## Pressure needed for a given Fermi velocity in CoPd (R-3m)

Target for CoPd (R-3m): Fermi velocity of 3.590 ×10⁵ m/s, tolerance 0.005 ×10⁵ m/s. The setting varied is pressure. Calculations use LDA in Quantum ESPRESSO. Before this step, each structure was relaxed with PBEsol. The grid of settings is fixed at 0, 1.5, 3, 4.5 and 6 GPa, so every run has to use one of these.

At 6 GPa the result is 3.668 ×10⁵ m/s. Starting at an end of the range gave a value that was too high. That leaves settings on one side only. The next run uses 4.5 GPa and gives 3.643 ×10⁵ m/s. Drawing a line through the last two results gives about 1.3 GPa. At 1.5 GPa the result is 3.590 ×10⁵ m/s. Close enough to the target of 3.590 ×10⁵ m/s. Search finished.

Runs so far, in the order they were carried out:

| pressure (GPa) | mean Fermi velocity (×10⁵ m/s) |
|---|---|
| 6 | 3.668 |
| 4.5 | 3.643 |
| 1.5 | 3.590 |